For Li2TiMoO6 (P4/mmm), the aim is to find the pressure at which the lattice parameter c comes to 7.440 Å within 0.010 Å. Calculations with PET-MAD-S 1.6, carried out in UPET 0.3.1, settle the matter. Runs are possible at no settings other than 0, 5, 10 and 20 GPa, so the question can be answered only to within the spacing of this set.

At 0 GPa, the starting point, the result is 7.674 Å. It is known that pressure usually shortens the lattice parameters. With the current value too high, this fixes the side on which the search must continue, and the run with 5 GPa returned 7.605 Å.

On a linear estimate based on the last two runs the target lies at roughly 17.0 GPa. Of the settings available, 20 GPa comes closest, and there the result is 7.442 Å. This lies within the tolerance, and the search ends here.